The volume per atom of Ti4TaC5 (R-3m) as a function of biaxial strain in the (0001) plane

At which biaxial strain in the (0001) plane does Ti4TaC5 (R-3m) have a volume per atom of 10.64 Å³, within 0.02 Å³? Calculations with PET-MAD-S 1.6 in UPET provide the answer. It is worth keeping in mind that the runs are limited to a fixed set of settings, namely -1.5, -0.75, 0, +0.75 and +1.5 %.

At 0 %, the starting point, the result is 10.41 Å³. Our current result is too low. We know from physics that stretching a crystal usually gives it more volume. This points to +1.5 % as the next setting, and the calculation gives 10.63 Å³. This result is close enough to the target of 10.64 Å³, and the search stops after two runs.